Locating a crystal with a chosen maximum zone-centre phonon frequency without LO shift among crystals of space group P4/mmm

Using PET-OMat-S in UPET, we went through 11 crystals of space group P4/mmm one candidate at a time, looking for one with a maximum zone-centre phonon frequency without LO shift of 356.94 cm⁻¹, within 10.00 cm⁻¹.

The volume per atom of each candidate is known from earlier calculations and is listed below.

```
candidate    volume per atom (Å³)
ZrHfN2                       11.9
Al6Co3PtRu2                  12.8
MnFe2Pt3                     14.3
TiTaPb2O6                    13.2
Sr2CrAgO4                    14.9
LiCdCu6                      13.0
SrAl2Ag                      22.3
TiTaCo2                      13.5
TiAl5Ir                      16.4
Ba6SbPN2                     33.4
MgCuAsBr                     20.1
```

Earlier results for crystals of space group P4/mmm show that those with a larger volume per atom mostly have a lower maximum zone-centre phonon frequency without LO shift, and we use this to guide the choice among them.

For Sr2CrAgO4, the first candidate, we obtain 580.42 cm⁻¹. Being above the target, this calls for a candidate with a larger volume per atom. SrAl2Ag, at 22.3 Å³, gives 250.09 cm⁻¹. A linear estimate from the two latest results points to a volume per atom around 19.9 Å³, and MgCuAsBr (20.1 Å³) is the nearest candidate still left. It gives 254.02 cm⁻¹. Being below the target, this calls for a candidate with a smaller volume per atom. TiAl5Ir, at 16.4 Å³, gives 362.01 cm⁻¹. This is close enough to 356.94 cm⁻¹ to satisfy the tolerance, and we take this crystal as the result.